Among 11 crystals that contain potassium, one with a formation energy of -2.6845 eV/atom to within 0.1000 eV/atom is sought. Each candidate in turn is calculated with PBEsol in SIESTA.

For each candidate the volume per atom is already known from earlier work of this kind and appears in the table that follows.

```
candidate,structure,volume per atom (Å³)
KLaAsCl,R3m,31.1
KS,rock salt,32.0
RbKW2O6,Fm-3m,12.2
KGaF4,I-4m2,15.8
K2TaNbO6,Cm,12.7
KGa3,Fm-3m,21.7
KMg2Ga,F-43m,25.7
KAlF4,I-4m2,15.0
Rb2KTa3B2O12,Amm2,13.3
KGa2In,Heusler,23.8
K5Ca2P3,I4/mmm,30.5
```

The choice of candidates rests on earlier results for crystals that contain potassium: in these, a larger volume per atom usually comes with a higher formation energy.

1. Rb2KTa3B2O12 is taken first, with a result of -2.7930 eV/atom.
2. The value falls short of the target, so the search moves to a larger volume per atom, taking KGaF4 (15.8 Å³). Its result is -2.7065 eV/atom.

The result agrees with -2.6845 eV/atom within the tolerance, which identifies this crystal as the one sought.